Calculations with MACE-MPA-0 in MACE 0.3.16 were used to find at which biaxial strain in the (0001) plane the density of W3Mo5N8 (P-6m2) came to 12.09 g/cm³, within 0.02 g/cm³. Calculations could be carried out only at -2.25, -1.5, -0.75 and 0 %.

The first run, at 0 %, gave 11.96 g/cm³. It was known that stretching a crystal usually lowers its density. As the value was too low, -0.75 % was chosen next, and it gave 12.09 g/cm³. This met the tolerance, and the search stopped after two runs.